## Matching the effective hole mass to a target across crystals that contain germanium

Among 15 crystals that contain germanium, which reaches an effective hole mass of 2.0 mₑ to within 0.1 mₑ? GPAW calculations with GLLB-SC, one candidate at a time, will tell. Structures were relaxed beforehand with rev-vdW-DF2.

Table: minimum direct gap of each candidate, from earlier calculations.

| candidate | structure | minimum direct gap (eV) |
|---|---|---|
| Ge2SbAsTe5 | P3m1 | 0.4 |
| GeSnSe2 | Pmn2_1 | 1.3 |
| GeBiSbTe4 | R3m | 0.7 |
| GeSnS2 | Pmn2_1 | 1.8 |
| Ge2BrN | Pmn2_1 | 1.6 |
| GeSnPI | Pmn2_1 | 1.6 |
| GeBi3SbSe7 | P3m1 | 0.6 |
| GeF2 | P2_12_12_1 | 6.7 |
| Ge2NCl | Pmn2_1 | 1.6 |
| Ge8Se7S | Pm | 1.3 |
| Ge2TeSe | Pmc2_1 | 0.8 |
| GeSnSeS | P2_1/m | 1.6 |
| GeSnSb4Te8 | C2/m | 0.3 |
| Ge3PbSe2S2 | Imm2 | 0.7 |
| Ge7SnSe6S2 | Pm | 1.5 |

In earlier results for crystals that contain germanium, minimum direct gaps and effective hole masses mostly rise together: a larger minimum direct gap, a larger effective hole mass. The selection follows this trend. GeSnSb4Te8 comes first and gives 0.1 mₑ. The result is below the target. We move to a larger minimum direct gap and take GeF2 (6.7 eV), which gives 2.0 mₑ. That is the crystal sought. Search complete after two runs.